We seek a crystal among 12 crystals that contain gallium with a band gap of 0.831 eV, within 0.090 eV. The band gap is computed for one candidate at a time. The calculations use RPBE in SIESTA 5.4.2. Earlier calculations give the volume per atom of each candidate. The table lists these values.

\begin{tabular}{lrr}
\hline
candidate & structure & volume per atom (Å³) \\
\hline
GaIn3P4 & R3m & 26.129 \\
GaInBiAs & Pmm2 & 33.162 \\
GaAlAs2 & R3m & 24.610 \\
BaGa4Ag3 & P4/mmm & 24.229 \\
Al2GaAs2N & P3m1 & 19.795 \\
AlGaO3 & R3m & 10.087 \\
AlGa5N6 & Cm & 11.906 \\
Ga3SbAs2 & P3m1 & 27.324 \\
LaGa2BiO6 & R32 & 12.577 \\
Ga3InN4 & Pm & 13.203 \\
Zn4GaHgOs2 & R-3m & 15.371 \\
Ga3InP4 & R3m & 23.219 \\
\hline
\end{tabular}

Earlier results for crystals that contain gallium show a pattern. Those with a larger volume per atom mostly have a smaller band gap. This guides the choice.

We start with AlGaO3. The result is 2.698 eV. The value is too high. We choose BaGa4Ag3, whose volume per atom is larger, at 24.229 Å³. It returns 0.000 eV. A linear estimate asks for a volume per atom of about 19.873 Å³. Of the remaining crystals, Al2GaAs2N is nearest, with 19.795 Å³. This gives 0.000 eV. This is too low. So a crystal with a smaller volume per atom comes next. That is Ga3InN4, with a volume per atom of 13.203 Å³. It gives 0.801 eV. This matches the target of 0.831 eV. The crystal sought is found after four runs.